At which strain along [0001] under uniaxial stress does the volume per atom of Li2TaNbO6 (R3) come to 10.378 Å³, within 0.007 Å³? Calculations with PBEsol, performed in VASP 6.6.1, are used to answer this. Only the following settings can be evaluated: -3, -2, -1 and 0 %.

At 0 %, the initial run gives 10.511 Å³. With the result too high, the next setting is chosen on the side indicated by physics: stretching a crystal usually gives it more volume. The run at −2 % returns 10.422 Å³. Using a linear estimate from the last two runs, the target lies at about −3.0 %. The nearest available setting, −3 %, gives 10.377 Å³. The result agrees with the target of 10.378 Å³ within the tolerance, so no further runs are needed.